The question is at which biaxial strain in the (100) plane the net spin moment per atom of Co2RhRu (C2/m) reaches 0.72 μB, within 0.01 μB. I answered it with PBE calculations in GPAW. Runs are restricted to the following settings: -1, 0, +1 and +2 %.

At +2 %, the first calculation gives 0.84 μB. The first result, taken at the outermost setting, exceeded the target. The search can only move one way from there, so 0 % followed, giving 0.75 μB. A linear estimate from the last two points puts the target near -0.7 %. The closest setting that can be run is -1 %, and it gives 0.72 μB. That result is within the tolerance of the target, which ends the search.